A target effective hole mass among crystals that contain germanium

This search goes through 13 crystals that contain germanium one at a time, calculating the effective hole mass with PBEsol in VASP, until one reaches 0.480 mₑ within 0.060 mₑ. The band gap of each candidate is already known from earlier calculations:

| candidate | band gap (eV) |
|---|---|
| ZrSi2GeO8 (C2/m) | 2.96 |
| MgGeAsN (P3m1) | 0.86 |
| Si6Ge7Sn (R3) | 0.53 |
| HfSiGe4N8 (C2/m) | 0.98 |
| Ge4PbTe2Se3 (R3m) | 0.31 |
| Ti2SiGeO8 (Immm) | 1.14 |
| ScTaGe2O6 (Amm2) | 2.84 |
| Zn4SiGeO8 (I-4) | 2.29 |
| ZrHfSiGeO8 (P2) | 4.17 |
| Ca2SiGeO6 (Fm-3m) | 2.10 |
| GeSeS (P1) | 1.71 |
| GePb4Te4Se (R3m) | 0.45 |
| GeC (zinc blende) | 1.53 |

Earlier results for crystals that contain germanium suggest that the effective hole mass is mostly larger where the band gap is larger, and the search uses this as a guide.

1. Starting with Ti2SiGeO8, we obtain 1.680 mₑ.
2. That is too high, so next is a crystal with a smaller band gap: Ge4PbTe2Se3, at 0.31 eV. It gives 0.120 mₑ.
3. The last two results, taken on a straight line, point to a band gap near 0.50 eV. Next is Si6Ge7Sn, closest at 0.53 eV. It gives 0.126 mₑ.
4. Below the target, hence a larger band gap: HfSiGe4N8, with 0.98 eV, gives 0.449 mₑ.

That identifies the crystal sought, and no further candidates are needed.